Finding the strain along [11-20] under uniaxial stress that gives Ti3Ga (P6_3/mmc) a wanted mean nearest-neighbour distance

We want the mean nearest-neighbour distance of Ti3Ga (P6_3/mmc) to be 2.765 Å, within 0.001 Å, and vary the strain along [11-20] under uniaxial stress to get there. The calculations use r2SCAN+rVV10 in the unnamed code. Possible runs are restricted to the settings -1.5, -0.75, 0, +0.75 and +1.5 %.

At 0 % the result is 2.771 Å. Current value: too high. Because stretching a crystal usually moves its atoms apart, the search moves toward −0.75 %. Result: 2.765 Å. That is close enough to the target 2.765 Å, and the search ends after two runs.